Which share of Se replaced by S gives GeSe (single layer) the wanted ionisation energy

Finding the share of Se replaced by S at which the ionisation energy of GeSe (single layer) is 4.421 eV, within 0.010 eV, took several optB86b-vdW calculations in VASP 6.6.1, which I describe below. The geometries come from an earlier relaxation with PBEsol, not from these calculations. The settings open to us are 0, 25, 50, 75 and 100 %, and no other values can be run.

To begin with I tried 75 %, which gave 4.552 eV.

It was too high, and without a second point I had no idea which way to go, so I ran 50 % as well, giving 4.497 eV.

On a straight line through the previous two points the target falls at about 15 %. Taking the nearest setting, 25 %, gave 4.425 eV.

Since this lies within the tolerance, the search was complete after three runs.